Among 13 crystals of space group Cmc2_1, a Young's modulus of 69 GPa, within 4 GPa, is sought. Each candidate is calculated in turn with MACE-MPA-0+D3(BJ) in MACE 0.3.16. The mean nearest-neighbour distance of each candidate, known from earlier calculations, is listed below.

| candidate | mean nearest-neighbour distance (Å) |
|---|---|
| Zn2CdTe3 | 2.68 |
| RbKS3 | 2.55 |
| GeSb2O5 | 1.90 |
| Li2SnS3 | 2.38 |
| Na2GeS3 | 2.39 |
| RbNaS3 | 2.49 |
| In3As2P | 2.58 |
| Li2AgI3 | 2.74 |
| Li2GeS3 | 2.26 |
| Ge2N2O | 1.80 |
| Si2N2O | 1.67 |
| In3SbAs2 | 2.68 |
| Ti2N2O | 1.86 |

The choice is guided by earlier results for crystals of space group Cmc2_1: a larger mean nearest-neighbour distance usually comes with a lower Young's modulus.

The first candidate is Li2SnS3, with a Young's modulus of 41 GPa.

The value lies below the target, so Li2GeS3 is chosen for its smaller mean nearest-neighbour distance, 2.26 Å. It yields 42 GPa.

The value falls short of the target, so the next candidate has a smaller mean nearest-neighbour distance. GeSb2O5, at 1.90 Å, gives 72 GPa.

This meets the target within the tolerance, so the search ends here with this crystal.